Among 8 films with (001) faces, the aim was a minimum direct gap of 1.275 eV to within 0.100 eV. Each candidate was calculated in turn with WC in SIESTA. From earlier calculations, the candidates had the following values of mean nearest-neighbour distance:

| candidate | crystal structure | film | mean nearest-neighbour distance (Å) |
|---|---|---|---|
| Ta3N5(001) | Cmcm | 10.2 Å | 1.951 |
| Ba2PbSe3(001) | – | 9 Å, Ba at the surface | 3.085 |
| HfTiO4(001) | – | 7 Å, O at the surface | 1.915 |
| Mg3Ge2O5(001) | – | 10 Å, Ge at the surface | 2.076 |
| HfTiSeO3(001) | – | 7 Å, Se at the surface | 2.038 |
| WPbO4(001) | I4_1/a | 11.9 Å | 1.923 |
| LiAlO2(001) | P4_12_12 | 7.8 Å | 1.774 |
| LaNbO4(001) | I4_1/a | 8.6 Å | 1.961 |

In earlier results for films with (001) faces, the minimum direct gap was mostly smaller when the mean nearest-neighbour distance was larger. The candidates were chosen with this in mind.

For the first candidate, HfTiSeO3(001), the minimum direct gap came out as 1.393 eV. Since the result was too high, we chose Mg3Ge2O5(001), with a larger mean nearest-neighbour distance of 2.076 Å. It gave 2.569 eV. The result for Mg3Ge2O5(001) moved away from the target, against the rule of thumb, so the mean nearest-neighbour distance was not all that counted. The search went on. To bring the value down, we picked Ba2PbSe3(001), with a larger mean nearest-neighbour distance of 3.085 Å, and obtained 1.303 eV. This crystal was the one sought, which ended the search.